The question considered here is which pressure brings the minimum direct gap of TiCoAs (half-Heusler) to 2.08 eV, to within 0.01 eV. It is answered by calculations in Quantum ESPRESSO with PBE. Runs were possible at 0, 2.5, 5 and 10 GPa only, and the discussion below is confined to these settings.

At 0 GPa, the initial calculation yields a value of 2.00 eV. With the initial run placed at the end of the range and its result lying below the target, every remaining candidate setting lies on a single side. Of these, 2.5 GPa is taken next, and it gives 2.04 eV.

The straight line defined by the last two results crosses the target at roughly 5.0 GPa. The run at 5 GPa, the nearest setting, gives 2.10 eV. The search ends without a setting that meets the tolerance. The settings 2.5 GPa and 5 GPa are adjacent, and their results enclose the target of 2.08 eV, but both lie outside the permitted deviation. The closest result is that of 5 GPa, namely 2.10 eV. Interpolating linearly between the two gives an estimate of about 4.2 GPa.